## Determination of the biaxial strain in the (001) plane at which AgI (zinc blende) reaches a specified density

This entry records the search for the biaxial strain in the (001) plane at which the density of AgI (zinc blende) reaches 5.329 g/cm³, within 0.007 g/cm³. Each run is a PBE calculation performed in VASP. Calculations are available only at the following settings: -3, -1.5, 0, +1.5 and +3 %.

At 0 %, the initial calculation yields 5.364 g/cm³.

So far the result is too high. It is known that stretching a crystal usually lowers its density. The search therefore moves to +3 %, which yields 5.309 g/cm³.

Linear estimation from the two latest results suggests a setting of about +1.9 %. The nearest one available, +1.5 %, returns 5.332 g/cm³.

This lies within the tolerance around the target of 5.329 g/cm³, and the search ends after three runs.